The formation energy across crystals that contain niobium and the search for a target value

We search 10 crystals that contain niobium for a formation energy of −1.11 eV/atom. The tolerance is 0.04 eV/atom. Candidates are calculated one at a time with r2SCAN in the unnamed plane-wave code.

For each candidate, the mean atomic mass is already known:

```
candidate   structure  mean atomic mass (u)
NbV3           P4/mmm                    61
TiTaNbAl5      P4/mmm                    57
NbN         rock salt                    53
Nb2SnC       P6_3/mmc                    79
HfNbV2N4       P4/mmm                    54
TiNb2N3          C2/m                    46
ZrTa2NbSi8       Amm2                    64
Nb2VN3           C2/m                    46
Nb2Cu3O8          P-1                    39
TiNbInC        P6_3mc                    67
```

Earlier results on crystals that contain niobium help here. Where the mean atomic mass is higher, the formation energy is mostly higher. The next candidate is chosen on this basis.

1. The search begins with ZrTa2NbSi8, which gives −0.38 eV/atom.
2. Above the target, so we move to a lower mean atomic mass. NbN (53 u) yields −1.11 eV/atom.

This crystal is the one sought. The search took two runs.